# Searching crystals that contain indium for a target Debye temperature

Which of 14 crystals that contain indium had a Debye temperature of 169.4 K, within 10.0 K? To find out, we calculated the Debye temperature of one candidate at a time, using r2SCAN in the unnamed code.

For each candidate, the mean nearest-neighbour distance was available from earlier calculations, and we gathered these values into the table below.

| candidate | mean nearest-neighbour distance (Å) |
|---|---|
| Al2In2BiAs3 (Pm) | 2.54 |
| InAgSe2 (P-4m2) | 2.62 |
| LiInCo4Se8 (F-43m) | 2.42 |
| LiIn2Rh (Heusler) | 2.80 |
| In3AsP2 (P3m1) | 2.57 |
| Sc2InCuO4 (P-6m2) | 2.02 |
| AlGaIn2AsP3 (Cm) | 2.44 |
| Al3InO6 (R-3) | 1.89 |
| MgAlInO4 (R3m) | 1.94 |
| GaIn3O6 (R-3) | 2.04 |
| Al3GaIn2As6 (P3m1) | 2.49 |
| GaIn3Sb2P2 (Cmm2) | 2.56 |
| PaInRu2 (Heusler) | 2.88 |
| LaInCu2O4 (C2/m) | 1.93 |

Our choice was guided by earlier results for crystals that contain indium. In those, a larger mean nearest-neighbour distance had mostly come with a lower Debye temperature.

The search started with Sc2InCuO4. The calculation gave 473.6 K.

The result was above the target. We therefore picked InAgSe2, with a larger mean nearest-neighbour distance of 2.62 Å, and got 172.5 K.

The value lay within the tolerance, so this crystal was the one, and the search was complete after two runs.